The change in volume per atom of arsenic-doped crystals: a targeted screening

The change in volume per atom of 11 arsenic-doped crystals is to be calculated with SevenNet-l3i5 in SevenNet, one candidate at a time, until one meets 0.216 % within 0.050 %.

Earlier calculations provide the distance to the site's neighbours for every candidate, as summarised below.

| candidate | crystal structure | defect | mean distance to neighbours (Å) |
|---|---|---|---|
| Mg4TeSe3 | R3m | As-doped, −3% biaxial strain in the (0001) plane, cell of 32 atoms | 2.483 |
| Nb3Si | Pm-3n | As-doped, cell of 32 atoms | 2.885 |
| Si6GeC | P3m1 | As-doped, cell of 32 atoms | 2.421 |
| SiC3 | P3m1 | As-doped, cell of 36 atoms | 1.918 |
| TiSi2 | Fddd | As-doped, +2.4% biaxial strain in the (001) plane, cell of 36 atoms | 2.754 |
| Si14GeC | P-42m | As-doped, cell of 32 atoms | 2.416 |
| ZnS | wurtzite | As-doped, cell of 36 atoms | 2.378 |
| Li2Si | R-3m | As-doped, cell of 24 atoms | 2.355 |
| SiC | P6_3mc | As-doped, cell of 48 atoms | 2.249 |
| Ca3SbN | Pm-3m | As-doped, cell of 35 atoms | 3.405 |
| Y2CdSe4 | I4_1/amd | As-doped, cell of 28 atoms | 2.774 |

Among arsenic-doped crystals, a larger distance to the site's neighbours has mostly gone with a smaller change in volume per atom in earlier results, which helped direct the search.

We begin with As-doped ZnS, which gives 0.906 %.

With the result too high, the search moves to As-doped TiSi2, whose distance to the site's neighbours of 2.754 Å is larger, and obtains 0.206 %.

This crystal therefore meets the target of 0.216 %, which completes the search after two runs.